# Searching crystals that contain iridium for a wanted formation energy

There are 14 crystals that contain iridium to choose from. We look for one with a formation energy of -0.795 eV/atom, within 0.040 eV/atom. The formation energy is calculated with PBE in VASP 6.6.1, one candidate at a time.

Each candidate comes with a known mean atomic mass. Here are the values.

| candidate | mean atomic mass (u) |
|---|---|
| Al6NiRh3IrRu (Fmmm) | 69 |
| Ir7SiGe (P3m1) | 161 |
| Nb2CoIr (P4/mmm) | 109 |
| Sr2PdIrO6 (I4/m) | 57 |
| KInIr (half-Heusler) | 115 |
| MnCrIr2B2 (Amm2) | 85 |
| PdIr (WC type) | 149 |
| LaLuIr6B4 (P6/mmm) | 126 |
| Co3IrSi4 (R3) | 60 |
| Fe5Rh4Ir (P4/m) | 88 |
| ZrTa2Co8Ir (Cm) | 93 |
| Zn6Co2Ir9B5 (Pmm2) | 104 |
| Tm2VIr5C2 (P4/mbm) | 137 |
| CoIrBi2O6 (P4mm) | 77 |

Earlier results for crystals that contain iridium show a trend. Those with a higher mean atomic mass mostly have a higher formation energy. We use this to choose the next candidate.

The first candidate is ZrTa2Co8Ir. Its formation energy comes out as -0.261 eV/atom.

We are above the target. Next is Sr2PdIrO6, with a lower mean atomic mass of 57 u. Its result is -1.535 eV/atom.

The last two results give a linear estimate. The target should lie at a mean atomic mass of about 78 u. Among those left, CoIrBi2O6 is closest at 77 u. It yields -0.801 eV/atom.

The tolerance is met. We have found the crystal we were looking for.